Determination of the pressure that yields a target density in Ni3Cu (Cu3Au type)

Using LAMMPS 22 Jul 2025 at the EAM level, we search for the pressure at which the density of Ni3Cu (Cu3Au type) equals 9.24 g/cm³ within 0.02 g/cm³. The available runs are restricted to settings of 0, 2, 4, 6 and 8 GPa.

The search starts at 0 GPa and returns 8.94 g/cm³. The current value is too low. As pressure raises the density, the appropriate next setting is 2 GPa, for which the calculation returned 9.05 g/cm³.

The straight line through the preceding two runs meets the target at roughly 5.5 GPa. At the nearest available setting, 6 GPa, the result is 9.24 g/cm³. This value lies within the tolerance, and the search therefore ends after three runs.